This section determines the biaxial strain in its plane at which HfSn2S6 (single layer) has an effective electron mass of 0.69 mₑ, within 0.02 mₑ, using PBEsol in GPAW 26.7.0. Geometries come from an earlier relaxation with r2SCAN. Calculations can only be run at 0, +1.2, +2.4 and +4.8 %.

At +4.8 %, the first run gives 1.16 mₑ. A value that is too high, from a first run at an extreme setting, leaves settings on one side only. Next in line was +1.2 %, which gave 0.64 mₑ. The results at +1.2 % and +4.8 % lie on either side of the target. The run at +2.4 % in between yields 0.70 mₑ. The target of 0.69 mₑ is met within the tolerance, and no further runs are needed.